It is to be determined at which pressure the volume per atom of AlSb (R-3m) is 21.264 Å³, with a tolerance of 0.100 Å³. LDA calculations in GPAW are used for this. The runs are limited to 0, 2, 4 and 8 GPa, and no other settings can be calculated.

A first run was made at 0 GPa, giving 21.833 Å³.

The value obtained so far is too high. Since pressure lowers the volume per atom, the next run is made with 2 GPa, which gives 21.198 Å³. This agrees with the target of 21.264 Å³ within the tolerance. The search is therefore completed, after two runs.